Screening films that contain phosphorus by ionisation energy

The goal is an ionisation energy of 5.04 eV, within 0.03 eV. The candidates are 10 films that contain phosphorus. We calculate them one after the other with PBEsol, using the unnamed plane-wave code.

Earlier calculations give the mean nearest-neighbour distance of each candidate. The table lists them.

\begin{tabular}{lrrr}
\hline
candidate & crystal structure & film & mean nearest-neighbour distance (Å) \\
\hline
In5Sb2P3(100) & Imm2 & 6.5 Å & 2.59 \\
Ga3Bi2P(100) & Imm2 & 4.2 Å & 2.44 \\
CdGeAsP(11-20) & R3m & 10.2 Å & 2.41 \\
Al4GaAsP4(11-20) & R3m & 5.8 Å & 2.35 \\
Ba2Ag2BiP(11-20) & P-6m2 & 9.4 Å & 2.81 \\
Zn7Al7P5S7N2(11-20) & – & 13 Å, N at the surface & 2.18 \\
In3AsP2(010) & Imm2 & 18.9 Å & 2.55 \\
AlGa4As4P(010) & Cm & 6.0 Å & 2.40 \\
GaIn4P5(11-20) & R3m & 8.2 Å & 2.47 \\
Ga5AsP4(010) & Cm & 5.8 Å & 2.35 \\
\hline
\end{tabular}

We use a trend from earlier results. In films that contain phosphorus, a larger mean nearest-neighbour distance usually comes with a lower ionisation energy.

First we calculate In5Sb2P3(100). Its ionisation energy is 4.99 eV. The result is too low, so we go to a smaller mean nearest-neighbour distance. The next candidate is In3AsP2(010) (mean nearest-neighbour distance 2.55 Å). We get 5.03 eV. This matches the target of 5.04 eV. The search ends here.